For MgTe (wurtzite), the share of Te replaced by Se giving a mean nearest-neighbour distance of 2.603 Å within 0.006 Å is located with MACE-MPA-0 calculations in MACE. Only 0, 16.7, 66.7, 83.3 and 100 % are supported as settings for new runs.

The calculation at 66.7 % yields 2.636 Å. The value is too high. To find which way to go, a run at 83.3 % is made, giving 2.615 Å. A straight line through the last two runs reaches the target at about 93 %. The nearest available setting is 100 %, which gives 2.599 Å. The search ends at 100 %, where 2.599 Å is obtained, meeting the target of 2.603 Å after three runs.